# What share of S replaced by Se gives MoS2 (single layer) the wanted mean nearest-neighbour distance

I search for the share of S replaced by Se that gives MoS2 (single layer) a mean nearest-neighbour distance of 2.55 Å (tolerance 0.01 Å), calculating with PBE in VASP 6.6.1. My calculations are restricted to 0, 16.7, 50, 83.3 and 100 %, so the answer has to come from those runs.

Starting point: 50 %, giving 2.45 Å. That is too low, and one run does not tell me which way to move, so I try 83.3 % next. It gives 2.48 Å. Still short of the target in the same direction, so next is 100 %. Result: 2.54 Å. This is close enough to 2.55 Å, and the search ends.

For reference, here are all the runs, in the order I ran them.

| share replaced (%) | mean nearest-neighbour distance (Å) |
|---|---|
| 50 | 2.45 |
| 83.3 | 2.48 |
| 100 | 2.54 |